Which of the 8 crystals with the Heusler structure reaches an elastic constant C11 of 212.78 GPa, within 4.00 GPa? To answer this, LDA calculations in Quantum ESPRESSO are run for one candidate at a time.

For each candidate, the mean nearest-neighbour distance is already known from earlier calculations:

```
candidate	mean nearest-neighbour distance (Å)
TiInAg2	2.7997
Mg2AgSb	2.9660
LiIn2Ir	2.7563
ScPd2Sn	2.7841
HfAlCu2	2.6271
TaInNi2	2.6135
LiCu2Ge	2.4773
LiAg2Ge	2.6929
```

Earlier results for crystals with the Heusler structure show that those with a larger mean nearest-neighbour distance mostly have a lower elastic constant C11, and this guides the choice.

A first calculation, for LiIn2Ir, yields an elastic constant C11 of 156.10 GPa. Since the result is below the target, the next candidate has a smaller mean nearest-neighbour distance. The choice is TaInNi2 (2.6135 Å), which gives 253.26 GPa. According to a straight line through the last two points, a mean nearest-neighbour distance of about 2.6730 Å should meet the target. The closest remaining choice, LiAg2Ge at 2.6929 Å, gives 103.83 GPa. A straight line through the last two results puts the target at a mean nearest-neighbour distance of about 2.6350 Å. Of those left, HfAlCu2 comes nearest (2.6271 Å), and it gives 210.98 GPa. With this result, the crystal sought has been found.